A value of the biaxial strain in the (001) plane is looked for at which the mean nearest-neighbour distance of Al4Co2NiIr (Pmmm) lies within 0.0007 Å of 2.4830 Å. The calculations are done in MACE 0.3.16 with MACE-MPA-0. Runs are restricted to a fixed set of settings, namely -2.25, -1.5, -0.75 and 0 %.

At 0 %, the first run gives 2.4888 Å.

So far the result is too high. It is known that stretching a crystal usually moves its atoms apart. Accordingly, -0.75 % is tried next, and 2.4831 Å is obtained. The target is therefore met within the tolerance, and the search ends here after two runs.